At which biaxial strain in the (010) plane does the density of Ge3SnTe2Se2 (Cm) come to 6.246 g/cm³, within 0.010 g/cm³? Calculations with PBEsol in the unnamed plane-wave code are used to answer this. The available settings are limited to -2.4, -1.2, 0, +1.2 and +2.4 %.

The initial run is at 0 %. It gives 6.161 g/cm³. The value so far is too low. Since stretching a crystal usually lowers its density, the next setting is -1.2 %, which gives 6.173 g/cm³. The change was in the right direction but too small. A run further on, at -2.4 %, gives 6.239 g/cm³. With this result the target of 6.246 g/cm³ is met within the tolerance, after three runs in total.